Which of 11 films that contain silver has a work function of 4.8 eV, within 0.1 eV? The work function is calculated with PBEsol in Quantum ESPRESSO 7.5, one candidate at a time. Values of mean nearest-neighbour distance for all candidates are available from previous calculations:

| candidate | crystal structure | film | mean nearest-neighbour distance (Å) |
|---|---|---|---|
| Ag2F(11-20) | CdI2 type | 5.9 Å | 2.4106 |
| CaCoAgAs2(100) | I-4m2 | 4.1 Å | 2.4272 |
| CdAg3(100) | Pnnm | 10.0 Å | 2.8537 |
| InAg2(0001) | – | 8 Å, Ag at the surface | 2.8333 |
| TiAg(110) | P4/nmm | 8.1 Å | 2.7684 |
| AgRu(11-20) | R-3m | 6.8 Å | 2.5806 |
| TiCu2AgW(110) | I4mm | 5.7 Å | 2.5966 |
| Ti2AlCo4Ag(100) | Cmmm | 15.1 Å | 2.4490 |
| ZnAl4Ag2Pd(010) | Amm2 | 5.9 Å | 2.5272 |
| ScAg(110) | CsCl type | 9.6 Å | 2.8274 |
| LiCdAg2(110) | P4/mmm | 6.8 Å | 2.6883 |

In earlier results for films that contain silver, the work function is mostly smaller when the mean nearest-neighbour distance is larger. This relation is used to select the next candidate. The calculation for ScAg(110), chosen first, gives a work function of 3.7 eV. The result is too low. The next candidate, CaCoAgAs2(100), has a smaller mean nearest-neighbour distance (2.4272 Å) and gives 4.6 eV. Too low. Moving to a smaller mean nearest-neighbour distance, the next candidate is Ag2F(11-20) (2.4106 Å), with a result of 4.8 eV. This crystal therefore meets the criterion, and the search stops after three runs.